For ZrNi (Cmcm), the mean nearest-neighbour distance is to be brought to 2.576 Å, within 0.002 Å, by varying the thickness of a film with (010) faces. Calculations with PBEsol in VASP supply the values. Calculations are available only at 4.9, 9.9, 14.8 and 19.7 Å.

At 19.7 Å, the starting point, the result is 2.611 Å.

A value too high at the extreme setting leaves settings on one side only. Of these, 9.9 Å comes next. Its result is 2.603 Å.

The last step went the right way but not far enough. The next run, at 4.9 Å, gives 2.577 Å.

This meets the tolerance. The search is complete.